Goal: find the pressure at which TaN (P-62m) has a mean nearest-neighbour distance of 2.076 Å, within 0.001 Å. We use PBEsol calculations in the unnamed plane-wave code. Values are available at 0, 3, 6 and 9 GPa. Other settings have no entries.

The search begins at 6 GPa, with a result of 2.066 Å.

Because pressure usually brings the atoms closer together, a value that is too low calls for a move to 0 GPa. The run with 0 GPa gives 2.076 Å.

This matches the target of 2.076 Å within the tolerance. The search stops after two runs.